Searching among crystals of three elements for a given formation energy

The question addressed here is which of 9 crystals of three elements has a formation energy of -1.67 eV/atom, within 0.07 eV/atom. The formation energy is calculated with HSE06 in the unnamed code for one candidate at a time.

The table below gives the mean nearest-neighbour distance of the candidates, taken from earlier calculations.

| candidate | mean nearest-neighbour distance (Å) |
|---|---|
| MnWO4 (P2/c) | 1.876 |
| NiIrGe (P4/nmm) | 2.387 |
| SrPtAs (P6_3/mmc) | 2.750 |
| BaZn2Ni (R3m) | 2.658 |
| HfTaAl4 (F-43m) | 2.733 |
| TiAl5Rh (P4/mmm) | 2.572 |
| CaNiO2 (Cmcm) | 1.987 |
| La2NiS4 (I4/mmm) | 2.519 |
| Fe2NiSn (F-43m) | 2.610 |

Earlier results for crystals of three elements show that those with a larger mean nearest-neighbour distance mostly have a higher formation energy, and this trend guides the choice of candidates.

1. The first crystal calculated is Fe2NiSn, which gives -0.09 eV/atom.
2. Because the value exceeds the target, CaNiO2 is tried next, since its mean nearest-neighbour distance of 1.987 Å is smaller. It returns -2.05 eV/atom.
3. The result is too low, so a candidate with a larger mean nearest-neighbour distance is needed, and NiIrGe, at 2.387 Å, gives -0.21 eV/atom.

After three runs, the search ends without a match. Taken together with the rule that guided the selection, the results so far place the wanted crystal at a mean nearest-neighbour distance between 1.987 Å and 2.387 Å, yet none of the candidates still untried falls within that interval. The closest result obtained was that of CaNiO2, at -2.05 eV/atom.